There are 11 crystals of space group I-4m2 to choose from. We want a volume per atom of 22.09 Å³, with a tolerance of 0.50 Å³. SevenNet computes one candidate at a time with SevenNet-l3i5. For every candidate, the mean atomic mass is already known. It is listed below.

| candidate | mean atomic mass (u) |
|---|---|
| CdHg2Te2Se | 141.3 |
| LaNbSi2O8 | 34.7 |
| BeCd2Se2S | 70.6 |
| BaAgRhAs2 | 99.6 |
| LuNbSi2O8 | 37.7 |
| Li2LuInO4 | 46.0 |
| Zr2SiPbO8 | 45.5 |
| Hf2SiSnO8 | 52.6 |
| GdPdRuSi2 | 84.2 |
| MgGaIn2 | 80.9 |
| BaMnCoAs2 | 80.2 |

Among crystals of space group I-4m2, a higher mean atomic mass mostly goes with a larger volume per atom. Earlier results show this. We use it to pick the next candidate. First candidate: BaMnCoAs2, with a volume per atom of 20.62 Å³. The value is too low. We choose GdPdRuSi2, whose mean atomic mass is higher, at 84.2 u. It returns 17.06 Å³. GdPdRuSi2 did not behave as expected. Its value moved away from the target. The mean atomic mass alone does not decide the result. We continue. Since the value falls short of the target, BaAgRhAs2 comes next, with a higher mean atomic mass of 99.6 u. It gives 22.40 Å³. This matches the target of 22.09 Å³. The crystal sought is found after three runs.